This search concerns Si2SnO6 (C2) and its volume per atom. The target is 13.63 Å³, with a tolerance of 0.10 Å³. The setting to vary is the pressure, and the runs use PBE in VASP. Runs can be carried out at 0, 3, 6 and 9 GPa and at no other settings.

The search starts at 0 GPa. The result is 14.88 Å³. At this point the value is too high. The relevant fact is that pressure lowers the volume per atom. This points to 3 GPa as the next setting. The run gives 13.63 Å³. This value is close enough to 13.63 Å³. The search ends after two runs.